We seek the share of Bi replaced by Sb at which Bi2Te3 (C2/m) attains a volume per atom of 33.7 Å³, within 0.1 Å³, using LDA calculations in CP2K. Calculations are, however, available only at 0, 25, 50, 75 and 100 %, so the answer must be drawn from these settings alone.

The calculation at 25 % returns 33.2 Å³.

The result lies below the target, but one run cannot indicate the direction to move. A second run at 0 % gives 33.6 Å³. This falls within the tolerance, and the search concludes after two runs.